For Re (hcp), the aim is a lattice parameter c of 4.4260 Å, within 0.0010 Å, and the quantity to be varied is the pressure. The calculations were carried out at the PBEsol level in VASP 6.6.1. Calculations are, however, available only at 0, 2, 4, 6 and 8 GPa, so the answer must be drawn from these settings alone.

A first calculation at 2 GPa produces 4.4371 Å. Because pressure usually shortens the lattice parameters, a value that is too high indicates which side of the range to explore. The next run, at 4 GPa, yields 4.4299 Å.

A linear estimate from the last two points places the target near 5.1 GPa, so the next run is at 6 GPa, the closest setting available. It gives 4.4229 Å. The available settings do not permit the target to be met. The results for 4 GPa and 6 GPa, which are neighbours, lie on either side of 4.4260 Å, yet each misses it by more than the tolerance. 6 GPa gives the closest value, 4.4229 Å. A straight line between the two results crosses the target at around 5.1 GPa.

All the runs discussed in this section are collected below, in order of execution.

```
pressure (GPa),c (Å)
2,4.4371
4,4.4299
6,4.4229
```